### TiCrN2 (P4/mmm): Fermi velocity against strain along [001] under uniaxial stress

The target is a Fermi velocity of 5.307 ×10⁵ m/s for TiCrN2 (P4/mmm), within 0.007 ×10⁵ m/s. The setting to vary is the strain along [001] under uniaxial stress. Each run uses PBE in GPAW. Runs are possible only at -3, -2, -1 and 0 %.

The first run is at 0 %. It gives 5.386 ×10⁵ m/s. The first value was too high, and it came from an end setting. Only one direction is open. The next run uses -1 % and gives 5.353 ×10⁵ m/s. A linear estimate from the last two runs gives about -2.4 %. The closest setting we can use is -2 %. The result is 5.305 ×10⁵ m/s. This meets the target 5.307 ×10⁵ m/s. No further runs are needed.